Screening crystals of two elements for a chosen effective hole mass

An effective hole mass of 1.264 mₑ, within 0.070 mₑ, is sought among 8 crystals of two elements, calculating the candidates one by one with PBE in SIESTA. The geometries come from an earlier relaxation with r2SCAN.

Earlier calculations give the band gap of each candidate, as listed in the table below.

| candidate | structure | band gap (eV) |
|---|---|---|
| TlBr | Cmcm | 2.16 |
| BaO2 | Pnma | 3.59 |
| AgBr | Cmcm | 0.40 |
| Nb2O5 | Pmmn | 2.16 |
| NaCl | rock salt | 5.31 |
| InBr | Cmcm | 1.08 |
| AgCl | rock salt | 1.13 |
| NaBr | Cmcm | 3.90 |

For crystals of two elements, earlier results show that a larger band gap mostly goes with a larger effective hole mass, and this guides the choice.

Starting with TlBr, the result is 0.458 mₑ.

This result is too low, so a crystal with a larger band gap is taken next: NaBr, with a band gap of 3.90 eV. It gives 1.311 mₑ.

The result meets the target of 1.264 mₑ within the tolerance, so this is the crystal sought.